Which of 10 crystals that contain magnesium has a band gap of 0.4 eV, within 0.1 eV? Candidates are calculated one at a time with PW91 in SIESTA. The mean nearest-neighbour distance of every candidate is known from earlier calculations and is listed below.

```
candidate,structure,mean nearest-neighbour distance (Å)
MgTe,wurtzite,2.83
MgSe,rock salt,2.77
Mg2Zn2CdO5,R3m,2.01
NaMg,Pmmn,3.31
Na2Mg2GeSe,Pmm2,2.80
Mg3P2,Pn-3m,2.63
MgZn4SeS4,R3m,2.39
MgCdTe2,P4/mmm,3.04
Mg3Sb2,Pn-3m,2.90
Mg3ZnS4,P3m1,2.43
```

For crystals that contain magnesium, the band gap is mostly smaller where the mean nearest-neighbour distance is larger, according to earlier results. The next candidate is chosen on this basis. First, MgTe is calculated. Its band gap is 2.4 eV. Too high. A candidate with a larger mean nearest-neighbour distance is next, MgCdTe2 (3.04 Å), which gives 0.0 eV. A straight line through the last two results puts the target at a mean nearest-neighbour distance of about 3.00 Å. Of the remaining candidates, Mg3Sb2 comes nearest (2.90 Å) and gives 0.2 eV. After three runs, the search stops with no crystal found. The results and the guiding rule place the required mean nearest-neighbour distance between 2.83 Å and 2.90 Å. None of the remaining candidates lies there, and the nearest value obtained is 0.2 eV, for Mg3Sb2.